For MgMoPb2O6 (I4/m), the aim is a band gap of 3.02 eV, within 0.01 eV. The question is what biaxial strain in the (001) plane gets there, and HSE06@PBE calculations in GPAW 26.7.0 answer it. The structures themselves come from an earlier relaxation with PBE. The search is confined to -3, -2, -1 and 0 %, as these are the only settings at which runs can be made.

To begin with, a calculation at -1 % yields 2.93 eV. With the value too low and no direction yet known, the next calculation goes to -2 %. It returns 2.85 eV. By a linear estimate from the last two runs, the target lies near +0.1 %. The run at 0 %, the nearest setting available, gives 3.03 eV. That is within the tolerance, so the search ends after three runs.